Using r2SCAN in VASP, we calculate the volume per atom of one candidate after another from 14 crystals that contain molybdenum until one comes within 0.60 Å³ of 16.75 Å³.

As a guide, the table below shows the mean atomic mass of each candidate, known beforehand.

```json
[
  {"candidate": "MoTe2 (P6_3/mmc)", "mean atomic mass (u)": 117},
  {"candidate": "MoSi2 (I4/mmm)", "mean atomic mass (u)": 51},
  {"candidate": "MoSb (CsCl type)", "mean atomic mass (u)": 109},
  {"candidate": "MoTe2 (fluorite)", "mean atomic mass (u)": 117},
  {"candidate": "MoTe2 (P-3m1)", "mean atomic mass (u)": 117},
  {"candidate": "MoGe (rock salt)", "mean atomic mass (u)": 84},
  {"candidate": "Mg3MoN4 (Pmn2_1)", "mean atomic mass (u)": 28},
  {"candidate": "MoSb2 (P-6m2)", "mean atomic mass (u)": 113},
  {"candidate": "LiMo (CsCl type)", "mean atomic mass (u)": 51},
  {"candidate": "Mo3Sb (Pmm2)", "mean atomic mass (u)": 102},
  {"candidate": "MoTe2 (P-1)", "mean atomic mass (u)": 117},
  {"candidate": "HfMoC2 (P4/mmm)", "mean atomic mass (u)": 75},
  {"candidate": "HfMo (CsCl type)", "mean atomic mass (u)": 137},
  {"candidate": "MoS2 (I4_1/amd)", "mean atomic mass (u)": 53}
]
```

Among crystals that contain molybdenum, a higher mean atomic mass has mostly gone together with a larger volume per atom in earlier results, and this is used to choose among the candidates. We start with HfMoC2. Its volume per atom is 11.29 Å³. Since the value falls short of the target, the next candidate should have a higher mean atomic mass. This is MoSb, at 109 u, which yields 18.04 Å³. From the last two results, a straight line suggests a mean atomic mass of about 103 u. The remaining candidate closest to this is Mo3Sb (102 u), giving 16.80 Å³. The result fits the target, so this is the crystal in question. In all, three runs were made.